### A target change in volume per atom among bismuth-doped crystals

Among 11 bismuth-doped crystals, the search looks for one with a change in volume per atom of 2.993 %, within 0.200 %. Each candidate is calculated separately with PBEsol in VASP.

Earlier calculations provide the distance to the site's neighbours for the candidates as follows.

```
candidate     crystal structure                      defect  mean distance to neighbours (Å)
Sn4Pb2Te3Se3               P2/m  Bi-doped, cell of 24 atoms                             3.10
Ge4SnTe4Se                   Cm  Bi-doped, cell of 30 atoms                             2.94
Pb4Se3S                    R-3m  Bi-doped, cell of 32 atoms                             3.11
Pb4TeSe3                  Pm-3m  Bi-doped, cell of 32 atoms                             3.04
ZnS                    wurtzite  Bi-doped, cell of 36 atoms                             2.72
ZnAu2SnTe4                I-42m  Bi-doped, cell of 32 atoms                             2.99
Cd3HgTe4                    R3m  Bi-doped, cell of 32 atoms                             2.82
MgSc2Se4               I4_1/amd  Bi-doped, cell of 28 atoms                             2.75
Si3GeO8                    Cmmm  Bi-doped, cell of 48 atoms                             2.10
K2CdSe2O6                  R-3m  Bi-doped, cell of 44 atoms                             2.01
Al2CuAgTe4                  I-4  Bi-doped, cell of 32 atoms                             2.70
```

The choice of candidate follows a trend from earlier results for bismuth-doped crystals: where the distance to the site's neighbours is larger, the change in volume per atom is mostly smaller. The first run, for Bi-doped Sn4Pb2Te3Se3, yields a change in volume per atom of 0.144 %. With the value too low, Bi-doped Al2CuAgTe4 follows, with a smaller distance to the site's neighbours of 2.70 Å. It yields 0.454 %. The result is too low, so the next candidate has a smaller distance to the site's neighbours: Bi-doped Si3GeO8, with 2.10 Å. It gives 5.349 %. Result of the search: no match. Over three runs, the computed values together with the search rule have placed the expected distance to the site's neighbours between 2.10 Å and 2.70 Å, and no untried candidate is in that range. The closest value obtained is 5.349 % for Bi-doped Si3GeO8.